Screening films with (100) faces for a crystal with a given ionisation energy

The aim is to find which of 13 films with (100) faces has an ionisation energy of 6.46 eV within 0.10 eV. Calculations with HSE06@PBE in GPAW treat the candidates one after the other. All calculations use structures that we first relax with PBEsol.

Earlier calculations give the following values of band gap for the candidates.

| candidate | crystal structure | film | band gap (eV) |
|---|---|---|---|
| PbCl2(100) | Pnma | 7.5 Å | 3.8 |
| YAgTe2(100) | P-42_1m | 10.4 Å | 1.3 |
| Mg3H2Cl4(100) | – | 7 Å, Cl at the surface | 5.7 |
| Zn6Te5Se(100) | C2 | 19.1 Å | 2.3 |
| In3AsP2(100) | I-4m2 | 6.3 Å | 1.0 |
| NaLiGa2Te4(100) | I-4 | 10.1 Å | 2.3 |
| Si5Sn(100) | I-4m2 | 4.0 Å, H-capped | 2.2 |
| Ga3AsP2(100) | Imm2 | 3.9 Å | 2.4 |
| Al2O3(100) | C2/m | 11.5 Å | 6.2 |
| MgGeN2(100) | Pna2_1 | 13.7 Å | 2.7 |
| Al5As2P3(100) | Imm2 | 5.9 Å | 1.0 |
| Zn5Te4Se(100) | I-4 | 9.5 Å | 2.2 |
| ZrGeO4(100) | Cmmm | 13.1 Å | 2.9 |

The choice follows a trend from earlier results: among films with (100) faces, a larger band gap mostly comes with a higher ionisation energy.

1. Si5Sn(100) comes first, with a calculated ionisation energy of 5.11 eV.
2. A larger band gap should raise the result, so we calculate PbCl2(100), with 3.8 eV, and find 6.40 eV.

This crystal fulfils the criterion, which concludes the search.